**Finding the thickness of a film with (10-10) faces at which V2AlC (P6_3/mmc) reaches the wanted surface energy**

I search for the thickness of a film with (10-10) faces that gives V2AlC (P6_3/mmc) a surface energy of 2.761 J/m², within 0.010 J/m². The runs use PBE in GPAW. The available runs cover 5, 7.6, 10.1 and 12.6 Å, with nothing in between.

My first run is at 12.6 Å. It gives 3.023 J/m². The first run was made at an extreme of the available settings, and the value obtained was too high. Only the settings on one side therefore remain, and 10.1 Å is taken next. It gives 3.020 J/m². The step helps but falls short, so 7.6 Å is next. It gives 3.017 J/m². That is the right direction, but not yet far enough. At 5 Å, further on, I get 2.762 J/m². This lies within the tolerance, so I stop the search.

The table below lists all the runs I describe above, in the order I ran them.

| thickness (Å) | surface energy (J/m²) |
|---|---|
| 12.6 | 3.023 |
| 10.1 | 3.020 |
| 7.6 | 3.017 |
| 5 | 2.762 |